### Setting the biaxial strain in the (11-20) plane to match a wanted maximum zone-centre phonon frequency without LO shift for SiGe (R-3m)

Goal of this workflow: a maximum zone-centre phonon frequency without LO shift of 509.37 cm⁻¹ (within 1.00 cm⁻¹) for SiGe (R-3m), reached by adjusting the biaxial strain in the (11-20) plane. Each run is a Tersoff calculation in LAMMPS. Only the following settings are available for runs: -1.5, -1, -0.5 and 0 %.

We start at 0 % and get 502.19 cm⁻¹. With the first run at the end of the range already too low, every remaining candidate lies on one side. The workflow picks −0.5 % and obtains 508.78 cm⁻¹. Since the value is within the tolerance, the workflow stops at this point.